**Identification of a crystal with a specified density among crystals of space group Cmmm that contain nitrogen**

Among 10 crystals of space group Cmmm that contain nitrogen, a crystal is sought whose density is 10.6 g/cm³, to within 0.3 g/cm³. For this purpose the density is calculated candidate by candidate with PBEsol using the unnamed code.

For all candidates the mean atomic mass is known in advance. The values are given in the following table.

\begin{tabular}{lr}
\hline
candidate & mean atomic mass (u) \\
\hline
VNF & 27.98 \\
Hf2TiN & 104.71 \\
ZrHfNb2N4 & 63.94 \\
YSc4GaN6 & 35.21 \\
ZrHf2WN4 & 86.01 \\
ZrHf2VN4 & 69.40 \\
Hf2TaN & 137.98 \\
HfTi2N & 72.06 \\
NbNF & 41.97 \\
ZrHf3N4 & 85.34 \\
\hline
\end{tabular}

Earlier results for crystals of space group Cmmm that contain nitrogen show that those with a higher mean atomic mass mostly have a higher density. This is used to guide the choice of candidates. The search begins with ZrHf3N4, and its density is found to be 12.3 g/cm³. The value is too high. The next candidate is therefore ZrHf2VN4, whose mean atomic mass is lower, at 69.40 u, and for which 10.6 g/cm³ is obtained. This crystal meets the target of 10.6 g/cm³ within the tolerance and is thus the one that was sought. The search required two runs.